Find, among 17 crystals of four elements, one with a volume per atom of 17.9 Å³ within 0.5 Å³. Each candidate is calculated in turn with MACE-MPA-0 in MACE 0.3.16. For each candidate, the mean atomic mass is given:

\begin{tabular}{lr}
\hline
candidate & mean atomic mass (u) \\
\hline
Na2NbSbO6 (R3) & 36 \\
LiAgB2S4 (I-4) & 33 \\
Ni3Cu2Ag3Sn4 (P2/m) & 92 \\
BaSr2Sn3O9 (P-3m1) & 54 \\
Li2ScBiS4 (C2/m) & 50 \\
LiNbSO (Pmm2) & 37 \\
Cr3Ag2TeS6 (P-62m) & 58 \\
Sr3Zr2TiO9 (Cmmm) & 42 \\
NiCu3Au2Sn2 (Pm) & 110 \\
Ti2SnN2O (I4mm) & 43 \\
Mn2CuAuSb2 (Cm) & 102 \\
Ga2InBiO6 (P-3m1) & 56 \\
Mg2ZrSnO6 (I4/m) & 35 \\
Y4MgZnS8 (F-43m) & 50 \\
Sr3Ta2NbO9 (P-3m1) & 57 \\
YAl2InO6 (R3) & 35 \\
Cs4VBiCl12 (R-3m) & 68 \\
\hline
\end{tabular}

For crystals of four elements, earlier results show that those with a higher mean atomic mass mostly have a larger volume per atom, so the choice follows mean atomic mass.

First, Ga2InBiO6. Its volume per atom comes out as 12.9 Å³.

Too low, so the next pick has a higher mean atomic mass: Cs4VBiCl12, 68 u, giving 36.1 Å³.

By a straight line through the last two points, the target needs a mean atomic mass near 59 u. Cr3Ag2TeS6, with 58 u, is closest among the rest and yields 17.6 Å³.

This crystal meets the tolerance and ends the search.